### Choosing the share of Pt replaced by Au at which Pt (fcc) attains a required bulk modulus

For Pt (fcc), which share of Pt replaced by Au gives a bulk modulus of 177.0 GPa, within 6.0 GPa? We answer this with calculations in VASP, using PBEsol. Only the settings 0, 25, 50, 75 and 100 % are available for calculation.

A first calculation at 75 % yields 199.1 GPa. This is above the target. With only one result, the direction is not yet known, so a second run at 50 % is needed. It yields 227.7 GPa. A linear estimate from the last two runs puts the target at roughly 94 %. We therefore run at 100 %, the closest available setting, and obtain 175.2 GPa. The result falls within the tolerance, so no further runs are needed. In all, three runs were made.